# Sifting through crystals of space group Cm for a given maximum zone-centre phonon frequency without LO shift

Which of 14 crystals of space group Cm has a maximum zone-centre phonon frequency without LO shift of 207 cm⁻¹, within 40 cm⁻¹? Calculations with PET-MAD-S 1.6 in UPET 0.3.1, one candidate at a time, can find out. For every candidate, the volume per atom is known from previous calculations:

```
candidate,volume per atom (Å³)
Al2InAsP2,22.9
AlGa3Sb2N2,18.3
InB5N6,7.9
Zr3Hf2TiN6,11.6
GePb3C6,17.0
MgGe2SnSb4,26.4
Cd5PbTeSe5,30.8
MgCd2HgSe4,28.4
GaIn2Sb3N6,18.0
WMoBiP3,17.1
Al2PN,14.7
Ga5BP6,18.5
TaWSi3Ge,14.3
HfWN,13.4
```

Guided by earlier results for crystals of space group Cm, the search relies on the finding that those with a larger volume per atom mostly show a lower maximum zone-centre phonon frequency without LO shift.

The first candidate is GaIn2Sb3N6, and its maximum zone-centre phonon frequency without LO shift comes out as 778 cm⁻¹. Since the value is above the target, MgCd2HgSe4 follows, its volume per atom of 28.4 Å³ being larger. It returns 285 cm⁻¹. A linear estimate aims at a volume per atom of about 30.0 Å³, and Cd5PbTeSe5, at 30.8 Å³, is the nearest candidate remaining. It gives 193 cm⁻¹. This is the crystal the search was looking for, found after three runs.